Aim of this series: the biaxial strain in the (100) plane giving Sr2HfNbO6 (I4/m) a volume per atom of 13.01 Å³ within 0.02 Å³, found from runs with r2SCAN in VASP 6.6.1. We could run the calculations at -2.25, -1.5, -0.75 and 0 %, and at no other settings.

A first calculation at 0 % gave 13.36 Å³. Result too high. Because stretching a crystal usually gives it more volume, the search moved to -0.75 %, which returned 13.24 Å³.

A linear estimate placed the target at about -2.19 %. The run was made at -2.25 % instead, as the nearest possible setting, and gave 13.02 Å³. This result was close enough to the target of 13.01 Å³, within the tolerance, and the search was finished.